### The biaxial strain in the (001) plane required for a given minimum direct gap of Sr2CaF6 (Immm)

The aim is to establish the biaxial strain in the (001) plane for which the minimum direct gap of Sr2CaF6 (Immm) lies within 0.010 eV of 6.996 eV. To this end, runs at several settings were made with PBE+D3 in SIESTA. It should be understood that results can be obtained solely at 0, +1.2, +2.4 and +3.6 %.

A first calculation at 0 % yields 7.043 eV. The first run used a setting at one end of the available range, and its result was too high. Only settings on one side therefore remain, and the next run uses +2.4 %, which gives 6.909 eV.

According to a straight line through the last two points, the target lies at about +0.8 %. Of the available settings, +1.2 % is nearest. It yields 6.992 eV. This result agrees with the target of 6.996 eV within the tolerance, and the search ends after three runs.